Among 11 crystals that contain tantalum, the search looks for one whose formation energy comes to -0.6773 eV/atom, give or take 0.1000 eV/atom, calculating candidates one by one with r2SCAN in the unnamed code.

The mean atomic mass of all candidates is already available and is shown below.

| candidate | structure | mean atomic mass (u) |
|---|---|---|
| TaMo2 | I4/mmm | 124.28 |
| Ta2Al5Ag | P4/mmm | 75.58 |
| LaTa2CuO7 | I-4m2 | 61.49 |
| LaTaO4 | C2/c | 63.98 |
| TaNbN2 | Pbcm | 75.47 |
| TaNb2N3 | Cm | 68.13 |
| LuTaO4 | Pmn2_1 | 69.99 |
| Ti2TaC3 | P-3m1 | 52.12 |
| Ta2Co4Si3Ge | Amm2 | 75.45 |
| Sc3Ta2N3O4 | I-4m2 | 50.23 |
| ZrTaN2 | P-6m2 | 75.05 |

The choice is guided by a trend seen in earlier results for crystals that contain tantalum: those with a higher mean atomic mass mostly have a higher formation energy as well.

To start with, LaTa2CuO7 is calculated and gives -2.8760 eV/atom. That is too low, so the next candidate should have a higher mean atomic mass: TaNbN2, with 75.47 u. It gives -1.2833 eV/atom. A linear estimate places the target at a mean atomic mass of around 80.79 u, so the next candidate is Ta2Al5Ag, whose mean atomic mass is 75.58 u. It gives -0.1117 eV/atom. After three runs, the search ends without a match. Judging by the results gathered so far and the rule that steered the search, the crystal we are looking for should have its mean atomic mass somewhere between 75.47 u and 75.58 u, yet none of the candidates still untried falls in that window. The nearest result came from Ta2Al5Ag, at -0.1117 eV/atom.